The question was at which biaxial strain in its plane the effective electron mass of Zr2Se3S (single layer) would reach 0.47 mₑ, within 0.01 mₑ, and we answered it with MS2 calculations in GPAW 26.7.0. Only the settings -3, -1.5, 0, +1.5 and +3 % are admissible for the calculations.

The first run, at 0 %, gave 0.42 mₑ. The value was below the target, but a single point did not show the direction, so we tried -1.5 % next and got 0.37 mₑ. From the last two runs, a linear estimate gave about +1.5 %. We could not run exactly there, so we took +1.5 % and got 0.47 mₑ. This result was close enough to the target of 0.47 mₑ, and the search ended after three runs.